Finding the biaxial strain in the (110) plane at which TiCo2Sn (Heusler) attains a chosen density

The aim here is to find at which biaxial strain in the (110) plane the density of TiCo2Sn (Heusler) comes to 8.37 g/cm³, within 0.02 g/cm³. I answer this with MACE-MPA-0 calculations in MACE. Calculations can be carried out only at the following settings: -1.5, 0, +1.5 and +3 %.

I started the search at -1.5 %, which gave 8.65 g/cm³.

Given that stretching a crystal usually lowers its density, and that the value so far was too high, the appropriate next setting was 0 %. At this setting I found 8.51 g/cm³.

A straight line through the last two runs reaches the target at about +1.5 %. The nearest available setting is +1.5 %, which gave 8.37 g/cm³.

With this value inside the tolerance, I stopped the search after three runs in total.